For LiMo3S6 (P-3m1), which pressure gives a volume per atom of 15.180 Å³, within 0.050 Å³? I find out by running PBE+D3(BJ) calculations in GPAW. For this exercise, runs are possible at 0, 1.5, 3 and 4.5 GPa only.

Starting at 0 GPa, I obtain 15.860 Å³. With the value too high, I look at what we know: pressure lowers the volume per atom. This points me to 1.5 GPa, and that run gives 15.504 Å³. Drawing a straight line through the last two results, I expect the target near 2.9 GPa. I run the closest available setting, 3 GPa, and get 15.211 Å³. This meets the target of 15.180 Å³ within the tolerance, and the search stops.

The table below lists all the runs I have just described, in the order in which I made them.

\begin{tabular}{lr}
\hline
pressure (GPa) & volume per atom (Å³) \\
\hline
0 & 15.860 \\
1.5 & 15.504 \\
3 & 15.211 \\
\hline
\end{tabular}